Calculations with GPAW 26.7.0, using PBE0@PBE, are employed to determine the biaxial strain in the (0001) plane at which the minimum direct gap of AlGa2N3 (P3m1) equals 3.803 eV to within 0.020 eV. Before these calculations, the structures were relaxed using PBEsol. Calculations are, however, available only at 0, +1, +2 and +3 %, so the answer must be drawn from these settings alone.

A first calculation at 0 % produces 4.292 eV. At the extreme setting tried first, the value came out too high. This leaves only the settings on one side of it, and of these +1 % is the next to be tried, yielding 4.194 eV. The last step went in the right direction but not far enough, so the next run is at +2 %, further on. It gives 4.013 eV. A linear estimate from the last two points places the target near +3.2 %, so the next run is at +3 %, the closest setting available. It gives 3.811 eV. This agrees with the target of 3.803 eV to within the tolerance, and the search ends after four runs.